The aim is to find, among 8 crystals that contain titanium, one with an elastic constant C13 of 131.8 GPa, within 6.0 GPa. Candidates are calculated one after the other with PET-OMAD-S in UPET. From earlier calculations, the mean nearest-neighbour distance is known for each candidate. The values are:

```
candidate,structure,mean nearest-neighbour distance (Å)
TiTaNbN3,P3m1,2.141
Ti2GaSi,P6_3/mmc,2.530
TiTa5C6,P-3m1,2.204
TiCdP2,R3m,2.377
TiAlCu,P3m1,2.647
HfTiB2,R-3m,2.293
HfTiNb2C2N2,P3m1,2.193
TiNbC2,I4_1/amd,2.167
```

Previous results on crystals that contain titanium indicate that the elastic constant C13 is mostly lower when the mean nearest-neighbour distance is larger. This trend directs the search.

First, TiTa5C6 is calculated. Result: 214.8 GPa. The result exceeds the target. Next comes TiCdP2, whose mean nearest-neighbour distance is larger at 2.377 Å. Result: 2.3 GPa. A straight line through the two latest results gives a mean nearest-neighbour distance of about 2.272 Å. HfTiB2 comes nearest with 2.293 Å, and its result is 130.3 GPa. This crystal is the one sought, and the search stops after three runs.